## Finding the right share of S replaced by Se for a chosen lattice parameter a in BiSbS3 (single layer)

The question here is which share of S replaced by Se brings the lattice parameter a of BiSbS3 (single layer) to 6.994 Å, within 0.010 Å. We answer it with SevenNet-0 calculations in SevenNet 0.13.0. The choice is limited to the settings that can actually be calculated, namely 0, 33.3, 55.6, 88.9 and 100 %.

To begin with, a run at 100 % gives 7.194 Å.

The opening run sat at one end of the range of settings, and its value was too high. With only one direction left to explore, we move to 88.9 %, which produces 7.177 Å.

This is closer, but not there yet. The next run goes further, to 55.6 %, and gives 7.095 Å.

A straight line through the last two runs reaches the target at about 15 %. The nearest available setting is 0 %, which gives 6.995 Å.

This meets the target of 6.994 Å within the tolerance, so no further runs are needed. In all, the search took four runs.